Search over 10 crystals of two elements. Target basal-plane phonon-limited resistivity at 300 K: 22.82 μΩ cm within 2.00 μΩ cm. Each candidate is a separate PBEsol calculation in the unnamed code. The following table gives the Drude plasma energy of each candidate. All values come from earlier calculations.

| candidate | structure | Drude plasma energy (eV) |
|---|---|---|
| Cu3Sn | I4/mmm | 7.7 |
| Ta2Si | CdI2 type | 4.6 |
| Al2Pt | CdI2 type | 6.4 |
| HfH2 | I4/mmm | 4.0 |
| LuAu2 | I4/mmm | 5.2 |
| AgPt | I4_1/amd | 4.3 |
| Cu4Mo | I4/m | 3.2 |
| Cu2Sn | P4/nmm | 8.1 |
| AgAu3 | I4/mmm | 8.2 |
| LaH | NiAs type | 3.8 |

For crystals of two elements, earlier results link Drude plasma energy and basal-plane phonon-limited resistivity at 300 K. A higher Drude plasma energy mostly means a lower basal-plane phonon-limited resistivity at 300 K. The next candidate is chosen on that basis.

1. Candidate 1 is AgAu3. The calculated basal-plane phonon-limited resistivity at 300 K is 2.87 μΩ cm.
2. The value is too low, so the search moves to a lower Drude plasma energy. Al2Pt has 6.4 eV, and its result is 9.15 μΩ cm.
3. The result is below the target. LuAu2 has a lower Drude plasma energy (5.2 eV) and is tried next. It gives 8.40 μΩ cm.
4. Unexpected: LuAu2 ends up further from the target. The Drude plasma energy is not the whole story. The search continues. Being too low, the value points to a lower Drude plasma energy. Accordingly, LaH (3.8 eV) is calculated next, giving 43.65 μΩ cm.
5. Linear estimate from the last two results: Drude plasma energy of about 4.6 eV. Nearest remaining candidate: Ta2Si, 4.6 eV. Result: 23.93 μΩ cm.

The target was 22.82 μΩ cm. This crystal meets it. No further candidates are needed.